Target: a mean nearest-neighbour distance of 2.4822 Å for ScNbS4 (P2/m), within 0.0008 Å. Setting to vary: biaxial strain in the (100) plane. Each value is calculated with rev-vdW-DF2 in CP2K. The available settings are 0, +0.75, +1.5 and +2.25 %. No other values can be run.

We start at +0.75 %. The result is 2.4806 Å. We try +2.25 % next, because the value is too low and stretching a crystal usually moves its atoms apart. The run gives 2.4888 Å.

Between +0.75 % and +2.25 % the value passes the target. The next run, at +1.5 %, gives 2.4846 Å. The search ends without a match. The target of 2.4822 Å falls between the results for +0.75 % and +1.5 %. These are neighbouring settings, but both miss the tolerance. We report +0.75 %, which gives 2.4806 Å. Linear interpolation puts the target near +1.05 %.